**Search among crystals of space group Cmmm that contain oxygen for a given bulk modulus**

Target: a bulk modulus of 146 GPa, within 4 GPa, among 12 crystals of space group Cmmm that contain oxygen. Calculations run one candidate at a time, with SevenNet-l3i5 in SevenNet. From earlier calculations, mean nearest-neighbour distance for each candidate is as follows.

```json
[
  {"candidate": "ScTaO4", "mean nearest-neighbour distance (Å)": 2.0144},
  {"candidate": "V3WO8", "mean nearest-neighbour distance (Å)": 1.9543},
  {"candidate": "Ir3RuO8", "mean nearest-neighbour distance (Å)": 1.9773},
  {"candidate": "BiSbO4", "mean nearest-neighbour distance (Å)": 2.0697},
  {"candidate": "Ba3HfSn2O9", "mean nearest-neighbour distance (Å)": 2.2625},
  {"candidate": "Zr2HfSiO8", "mean nearest-neighbour distance (Å)": 1.9391},
  {"candidate": "RuGeO4", "mean nearest-neighbour distance (Å)": 1.9359},
  {"candidate": "ZrTeO4", "mean nearest-neighbour distance (Å)": 2.1458},
  {"candidate": "BiVO4", "mean nearest-neighbour distance (Å)": 2.0000},
  {"candidate": "SnSiO4", "mean nearest-neighbour distance (Å)": 1.8486},
  {"candidate": "SiGeO4", "mean nearest-neighbour distance (Å)": 1.8177},
  {"candidate": "Zr2NbSiO8", "mean nearest-neighbour distance (Å)": 1.9198}
]
```

Guide for the choice: in earlier results for crystals of space group Cmmm that contain oxygen, mean nearest-neighbour distance and bulk modulus mostly move in opposite directions, a larger mean nearest-neighbour distance with a lower bulk modulus.

Starting with Zr2NbSiO8: 211 GPa. The value lies above the target. A larger mean nearest-neighbour distance is called for, and ZrTeO4, at 2.1458 Å, gives 155 GPa. That is too high, so the next candidate should have a larger mean nearest-neighbour distance: Ba3HfSn2O9, with 2.2625 Å, which gives 146 GPa. Found after three runs: this crystal is within the tolerance of the target value.